## Screening crystals of three elements for a target Young's modulus

One of 10 crystals of three elements is wanted with a Young's modulus of 145 GPa, within 10 GPa. Candidates are calculated one at a time with PBE, using the unnamed plane-wave code.

The table below gathers the mean nearest-neighbour distance of each candidate, taken from earlier calculations.

```
candidate  structure  mean nearest-neighbour distance (Å)
TaWMo2          Cmm2                                 2.73
Mg2SnSe3       P-3m1                                 2.82
Sc4In3N7        C2/m                                 2.24
ScTl3C3     P6_3/mmc                                 2.37
Sc4InN5       I4/mmm                                 2.24
Cd3Te2Se        P3m1                                 2.77
AlGaO3           R32                                 1.91
ZrNiP2        P4/nmm                                 2.46
ZrTa2N3        P-62m                                 2.16
NaZrS2           R3m                                 2.68
```

In earlier calculations on crystals of three elements, a larger mean nearest-neighbour distance has mostly been accompanied by a lower Young's modulus, which gives the search a sensible direction.

The search starts with AlGaO3, which gives 284 GPa. That is too high, so the next candidate should have a larger mean nearest-neighbour distance: Sc4In3N7, with 2.24 Å. It gives 279 GPa. Being too high, the result points towards a larger mean nearest-neighbour distance, so ZrNiP2 is tried next. Its mean nearest-neighbour distance is 2.46 Å, and it yields 204 GPa. On a linear estimate from the last two results, the target lies at a mean nearest-neighbour distance near 2.63 Å. NaZrS2, with 2.68 Å, is the closest of the remaining crystals and gives 78 GPa. The search closes here with nothing found. The results so far, read together with the rule that guided each choice, place the wanted mean nearest-neighbour distance between 2.46 Å and 2.68 Å. No candidate left to try lies in that range, and the closest any result came was ZrNiP2's 204 GPa.